Tuning the volume per atom of Ni7IrSi8 (Cm) by biaxial strain in the (001) plane

We seek the biaxial strain in the (001) plane that brings the volume per atom of Ni7IrSi8 (Cm) to 12.35 Å³, within 0.02 Å³, using PBEsol calculations in VASP 6.6.1. Restriction: the setting is limited to 0, +1, +2 and +3 %.

At 0 %, the first run gives 12.16 Å³. It is known that stretching a crystal usually gives it more volume. With the value too low, the search moves to +1 %, which gives 12.28 Å³. A straight line through the last two runs reaches the target at about +1.6 %. The nearest available setting is +2 %, which gives 12.40 Å³. Between +1 % and +2 % there is no further setting, and the target of 12.35 Å³ lies between their results. Neither result is within the tolerance. The best available is +2 %, which gives 12.40 Å³. Interpolating linearly gives an estimate of about +1.6 % for the target.